Using SevenNet 0.13.0 at the SevenNet-l3i5 level, I search 14 crystals of space group P4/mmm that contain oxygen for a longitudinal speed of sound of 6.0 km/s, with a tolerance of 0.1 km/s, calculating one candidate at a time. Each candidate's mean atomic mass is known in advance, as listed in the following table.

```
candidate	mean atomic mass (u)
RbLaSn2O6	55.78
Sr2CaTa3O9	60.14
Ca2TiRuO6	32.51
RbKNb2O6	40.64
Ba2SrHf3O9	69.45
BaSrZr2O6	50.34
Ba2MnCdO4	63.25
LaYAl2O6	37.78
La3TiAl2O9	44.17
LaTi2BiO6	53.96
Ba2ZrSnO6	58.06
NbRuPb2O6	70.44
Ba3ZrSn2O9	58.98
CsLiTa2O6	59.77
```

Since earlier results for crystals of space group P4/mmm that contain oxygen mostly pair a higher mean atomic mass with a lower longitudinal speed of sound, I use the mean atomic mass to pick which candidate to try.

The first candidate is NbRuPb2O6, for which I obtain 5.3 km/s.

Since the value is too low, the next candidate should have a lower mean atomic mass. I take Ba2MnCdO4 (63.25 u), which yields 4.0 km/s.

Contrary to the rule of thumb, Ba2MnCdO4 lies further from the target, which shows that the mean atomic mass alone does not decide the outcome. With the result below the target, I move to RbKNb2O6, whose mean atomic mass of 40.64 u is lower. The calculation gives 7.9 km/s.

The last two results, joined by a straight line, place the target at a mean atomic mass of roughly 51.66 u. I take BaSrZr2O6, whose mean atomic mass of 50.34 u is closest, and obtain 6.9 km/s.

A linear estimate from the last two points gives a mean atomic mass of about 59.07 u. I therefore calculate Ba3ZrSn2O9, with 58.98 u the closest remaining, and get 6.3 km/s.

A straight line through the last two results puts the target at a mean atomic mass of about 63.30 u. Of the remaining candidates, Sr2CaTa3O9 (60.14 u) comes closest and gives 6.0 km/s.

This crystal matches the target of 6.0 km/s within the tolerance, so it is the one I was looking for. The search took six runs.